Which of 10 crystals of three elements has a longitudinal speed of sound of 5.314 km/s, within 0.300 km/s? The longitudinal speed of sound is calculated for one candidate at a time with r2SCAN in the unnamed plane-wave code. The table below lists the mean nearest-neighbour distance of each candidate, taken from earlier calculations.

```
candidate           mean nearest-neighbour distance (Å)
Al3InN4 (P-43m)                                    1.94
TiRuGe (P4/nmm)                                    2.59
Si3GeO8 (C2/m)                                     1.77
Hf3AlC2 (P6_3/mmc)                                 2.38
PbSnS2 (P4/mmm)                                    2.95
V6AlSn (Pm-3)                                      2.38
Cu2PtW (P4/mmm)                                    2.65
ThLaAg4 (P6/mmm)                                   2.97
MgHg4S5 (I-4m2)                                    2.53
Sc2AlN3 (P4/mmm)                                   2.12
```

For crystals of three elements, earlier results indicate that the longitudinal speed of sound is mostly lower where the mean nearest-neighbour distance is larger. The search uses this to decide which candidate to try. The first candidate is Al3InN4, with a calculated longitudinal speed of sound of 8.551 km/s. The last result exceeds the target, so Hf3AlC2 is calculated next, with a larger mean nearest-neighbour distance of 2.38 Å. It gives 5.639 km/s. The result is above the target. The search therefore moves to a crystal with a larger mean nearest-neighbour distance, TiRuGe (2.59 Å), which gives 5.433 km/s. This crystal is the one that was looked for, so the search ends here.